Among 14 crystals of space group Amm2 that contain phosphorus, we looked for a crystal with a maximum zone-centre phonon frequency without LO shift of 461.12 cm⁻¹, within 30.00 cm⁻¹. Each candidate was calculated separately with PET-OMAD-S in UPET 0.3.1. The volume per atom of each candidate was already known from earlier calculations and is listed below.

\begin{tabular}{lr}
\hline
candidate & volume per atom (Å³) \\
\hline
Al4AsP3 & 21.038 \\
Al4As3P & 22.250 \\
Ga2B2PN3 & 10.108 \\
Ga2In2SbP3 & 24.712 \\
Sr2Zr2P3Cl3 & 23.766 \\
Al4BiP3 & 22.796 \\
Al4SbP3 & 22.380 \\
AlIn3Sb2P2 & 28.298 \\
ZrHf3P3C & 16.233 \\
K5PS4Cl2 & 30.013 \\
SnPN3 & 13.771 \\
MoPN3 & 13.257 \\
PdB3P3 & 15.788 \\
Ta2Nb3P5 & 15.500 \\
\hline
\end{tabular}

We used a trend seen in earlier results for crystals of space group Amm2 that contain phosphorus: a larger volume per atom mostly went with a lower maximum zone-centre phonon frequency without LO shift.

First, Ga2B2PN3 was calculated, giving a maximum zone-centre phonon frequency without LO shift of 911.10 cm⁻¹. That was too high, so a crystal with a larger volume per atom came next: Al4As3P, whose volume per atom was 22.250 Å³. It gave 395.93 cm⁻¹. A linear estimate from the last two results placed the target near a volume per atom of 20.714 Å³. The closest remaining candidate was Al4AsP3 (21.038 Å³), which gave 422.55 cm⁻¹. With the result too low, we chose ZrHf3P3C, whose volume per atom of 16.233 Å³ was smaller. Its calculation gave 503.93 cm⁻¹. At this point the search was ended. The results gathered over four runs and the rule behind the search indicated a volume per atom between 16.233 Å³ and 21.038 Å³ for the wanted crystal, but no candidate that had not yet been tried lay there. The closest value recorded was 422.55 cm⁻¹, found for Al4AsP3.